Which share of Pt replaced by Pd gives the wanted density for HgPt2Te3 (P-3m1)

At which share of Pt replaced by Pd does the density of HgPt2Te3 (P-3m1) equal 10.6 g/cm³, within 0.1 g/cm³? Calculations with r2SCAN in VASP settle it. Settings are fixed in advance. They are 0, 25, 50, 75 and 100 %, and runs are possible at these only.

The first run is at 100 %. It gives 8.7 g/cm³. Run one sat at the edge of the available settings. It came out too low. The remaining candidates all lie on one side. Next is 75 %. Its value is 9.2 g/cm³. A linear estimate from the last two runs points to about 5 %. The closest setting that can be used is 0 %. The result there is 10.6 g/cm³. This lies within the tolerance. The search took three runs.

This table repeats each run described above. The rows keep the original order.

| share replaced (%) | density (g/cm³) |
|---|---|
| 100 | 8.7 |
| 75 | 9.2 |
| 0 | 10.6 |